Among 9 crystals of space group Immm that contain carbon, I looked for one with a density of states near the Fermi level of 0.19 states/eV per atom, give or take 0.01 states/eV per atom. Each candidate was calculated separately with LAK in VASP. Structural relaxation was done separately, with PBEsol, before any of these values were calculated.

The table lists the mean atomic mass of each candidate, which was known beforehand:

```
candidate	mean atomic mass (u)
TaNb2CN2	68
Hf2TiC3	73
Ti2Nb3CN4	44
Sc3NiC4	30
Hf2Nb3CN4	70
Nb3V2CN4	45
Hf2TaC3	96
Zr2Nb3CN4	53
Ta3NiC4	81
```

Among crystals of space group Immm that contain carbon, the earlier data show mean atomic mass and density of states near the Fermi level mostly moving in opposite directions: a higher mean atomic mass usually means a lower density of states near the Fermi level. The choice of candidates follows that.

Hf2Nb3CN4 comes first, at 0.38 states/eV per atom. Since the result is above the target, I picked a crystal with a higher mean atomic mass, Hf2TaC3 with 96 u, and got 0.19 states/eV per atom. It's within the tolerance, so this is the one. Total: two runs.